Target maximum zone-centre phonon frequency without LO shift in crystals of three elements

Among 11 crystals of three elements, one with a maximum zone-centre phonon frequency without LO shift of 309.7 cm⁻¹, within 20.0 cm⁻¹, is sought. The maximum zone-centre phonon frequency without LO shift is obtained with PET-MAD-S 1.6+D3(BJ) in UPET, one candidate per run. Earlier calculations give the bulk modulus for every candidate, as shown in the following table.

```
candidate         bulk modulus (GPa)
YGa2N3 (P-3m1)                215.39
GaAlP2 (P3m1)                  83.26
MoTeSe (C2/m)                  36.33
Sc5InN6 (C2/m)                198.76
TiSiC2 (P6_3mc)               186.66
HfTiCl8 (P2)                   13.28
Cs2HgTe2 (Pbam)                12.08
ScAl2F9 (P4/mmm)              115.98
GaIn4N5 (R3m)                 148.36
GaIn3Te4 (Pm)                  25.67
ZrPI (P3m1)                    31.76
```

Among crystals of three elements, a higher bulk modulus has mostly gone with a higher maximum zone-centre phonon frequency without LO shift in earlier results. The choice of candidates follows this trend.

The first calculation, for TiSiC2, yields a maximum zone-centre phonon frequency without LO shift of 849.6 cm⁻¹. The result is too high, so the next candidate has a lower bulk modulus: Cs2HgTe2, at 12.08 GPa. It gives 211.6 cm⁻¹. Joining the two most recent results by a straight line indicates a bulk modulus of about 38.92 GPa. Among those left, MoTeSe (36.33 GPa) lies nearest and gives 318.7 cm⁻¹. The result matches the target of 309.7 cm⁻¹ within the tolerance, so this crystal is the one sought.